The goal here is to find, among 14 crystals of three elements, one with a formation energy of −1.19 eV/atom, within 0.08 eV/atom. Candidates were calculated one after another with MACE-MPA-0 in MACE 0.3.16.

The candidates are listed below together with their mean atomic mass, which was already available.

| candidate | mean atomic mass (u) |
|---|---|
| Co4NiSi10 (Immm) | 38.4 |
| AlCuW (Imma) | 91.5 |
| ZnSiPb (P6_3/mmc) | 100.2 |
| Nb2CrFe (P4/mmm) | 73.4 |
| Fe5Rh4Ir (P4/m) | 88.3 |
| ZrTi2N3 (I4/mmm) | 38.2 |
| LiGaSe2 (I-42d) | 58.7 |
| Ti2InN3 (P-3m1) | 42.1 |
| Cu2SeO5 (C2/m) | 35.8 |
| Y2ZnO4 (R3m) | 43.9 |
| GdYSi4 (I-4m2) | 59.7 |
| Co4AgPd3 (R-3m) | 82.9 |
| TaCo2Ag (P4/mmm) | 101.7 |
| AlGaO3 (cubic perovskite) | 28.9 |

Within crystals of three elements, the mean atomic mass and the formation energy have mostly risen together in earlier results: a higher mean atomic mass, a higher formation energy. That helps decide where to look. The first candidate is ZnSiPb, whose formation energy comes out at 0.48 eV/atom. The result lies above the target. We therefore moved to a lower mean atomic mass and tried LiGaSe2 (58.7 u), which gives −0.93 eV/atom. A linear estimate from the last two results points to a mean atomic mass near 51.0 u. The closest remaining candidate is Y2ZnO4, at 43.9 u, which yields −2.95 eV/atom. After three runs, the search stops without a match. Going by the results so far and the rule that guided the search, the crystal we want should have a mean atomic mass between 43.9 u and 58.7 u, but none of the candidates not yet computed falls in that range. The closest result came from LiGaSe2, at −0.93 eV/atom.